To find which of 12 crystals that contain titanium reaches a formation energy of −1.44 eV/atom within 0.10 eV/atom, the candidates are calculated in turn with r2SCAN in the unnamed code.

For all candidates, the mean atomic mass is available before the search begins. The values are as follows.

```
candidate            mean atomic mass (u)
Zr3TiNi4Ge4 (P-43m)                    71
CaMgTi2P4 (P4/mmm)                     36
HfTiGe2O6 (I4mm)                       47
TiNb2Al (P4/mmm)                       65
Ti2In (P6_3/mmc)                       70
Zr2TiSi2 (P4/mbm)                      57
Ti4Ni5SiGe2 (C2)                       55
ZrHfTi2O8 (C222)                       41
LaTiNO2 (Pmma)                         47
TiNb2N3 (P-6m2)                        46
TiTaCu2 (P-6m2)                        89
TiMnF6 (R-3)                           27
```

Earlier results for crystals that contain titanium show that those with a higher mean atomic mass mostly have a higher formation energy. The next candidate is chosen with this in mind.

For the first candidate, TiMnF6, the calculation gives −3.42 eV/atom.

To bring the value up, the next candidate should have a higher mean atomic mass. The choice is Ti4Ni5SiGe2, at 55 u, which gives −0.38 eV/atom.

The last two results, joined by a straight line, meet the target at a mean atomic mass of about 45 u. Of the remaining crystals, TiNb2N3 (46 u) is closest. It gives −1.42 eV/atom.

With this result inside the tolerance, the crystal is identified, and the workflow stops after three runs.